## Determination of the pressure at which Al3Cu2Ru5 (P2/m) attains a given volume per atom

The question to be answered is at which pressure the volume per atom of Al3Cu2Ru5 (P2/m) reaches 12.780 Å³, within 0.050 Å³. It is answered by calculations with PW91 in SIESTA. It is assumed that runs are possible at 0, 5, 10, 15 and 20 GPa and at no other settings.

The search is begun at 20 GPa, where 12.357 Å³ is found. It is known that pressure lowers the volume per atom. With the current value too low, the setting is therefore moved to 15 GPa, and 12.571 Å³ is obtained. A straight-line estimate from the last two runs gives approximately 10.1 GPa. The nearest possible setting, 10 GPa, is taken, and a value of 12.814 Å³ results. This value is accepted, as it lies within the tolerance of the target.